For CdP2 (Pna2_1), I want the biaxial strain in the (100) plane that puts the density at 4.037 g/cm³, within 0.007 g/cm³. The runs use r2SCAN in VASP 6.6.1. I can give results for -1, 0, +1 and +2 % only, since these are the settings at which runs are possible.

At 0 %, the first result is 4.134 g/cm³. So far the result is too high, and stretching a crystal usually lowers its density. I therefore tried +2 % next and got 4.042 g/cm³. It meets the target of 4.037 g/cm³ within the tolerance, so I made no further runs.